# Finding the biaxial strain in the (001) plane that gives Li3AsO4 (Pnma) a target volume per atom

We look for the biaxial strain in the (001) plane that brings the volume per atom of Li3AsO4 (Pnma) to 10.892 Å³, allowing a deviation of 0.020 Å³. Each run uses PBE in VASP 6.6.1. Calculations can only be carried out at the following settings: -1.5, -0.75, 0, +0.75 and +1.5 %.

Starting at +1.5 %, we obtain 11.318 Å³.
It is known that stretching a crystal usually gives it more volume. Since the value so far is too high, this points the search toward 0 %, and that setting gives 11.110 Å³.
A straight line through the last two runs reaches the target at about -1.57 %. The nearest available setting is -1.5 %, which gives 10.905 Å³.
This meets the target of 10.892 Å³ within the tolerance, and the search ends.